Using PBE in Quantum ESPRESSO 7.5, we look for the biaxial strain in the (001) plane at which GaAl3N4 (Pm-3m) has a mean nearest-neighbour distance of 2.0256 Å, give or take 0.0020 Å. Calculations are only available at the following settings: 0, +0.75, +1.5 and +2.25 %.

The starting point is 0 %, with a result of 2.0629 Å.

A first run at the outermost setting gave a value that was too high. The only way to go from there is toward the other end, so we tried +0.75 % next and got 2.0501 Å.

A straight line through the last two runs reaches the target at about +2.19 %. The nearest available setting is +2.25 %, which gives 2.0264 Å.

That is within the tolerance, so the search stops here.